Target for Al2Ga2Se3S (P3m1): a band gap of 1.410 eV, within 0.020 eV. I change the pressure and calculate each setting with HSE06@PBE in GPAW. I used structures relaxed beforehand with PBE+D3(BJ). For this, I am restricted to runs at 0, 1.5, 3 and 6 GPa.

At 0 GPa the result is 1.728 eV. My starting point was already at the end of the range, and the result there was too high. That leaves only one direction to go, so the next run was 3 GPa, which gave 1.414 eV. Close enough to 1.410 eV. Search done.